The question is which strain along [0001] under uniaxial stress gives Re (P6_3/mmc) a volume per atom of 14.659 Å³, with a tolerance of 0.010 Å³. PBEsol calculations in SIESTA settle it. Only the settings 0, +1, +2 and +3 % are available for calculation, and no values in between can be run.

Starting at 0 %, the result is 14.576 Å³. It is known that stretching a crystal usually gives it more volume. Because the current value is too low, the next run used +1 % and obtained 14.653 Å³. Since the result is within the tolerance, the search ends.